Question: at which pressure does the lattice parameter a of PtIrGe2 (Pmn2_1) reach 3.6847 Å, within 0.0040 Å? Calculations with PET-OMat-S in UPET answer it. Settings are limited to 0, 3, 6, 9 and 12 GPa.

Starting at 0 GPa gives 3.7556 Å. The current result is too high. This points to 3 GPa, because pressure usually shortens the lattice parameters, and the run at 3 GPa gives 3.7298 Å. Drawing a straight line through the last two results puts the target near 8.2 GPa. The closest available setting is 9 GPa, which gives 3.6852 Å. The target, 3.6847 Å, is reached within tolerance, so the search ends here after three runs.

For reference, here are all runs described above, in the order they were made:

| pressure (GPa) | a (Å) |
|---|---|
| 0 | 3.7556 |
| 3 | 3.7298 |
| 9 | 3.6852 |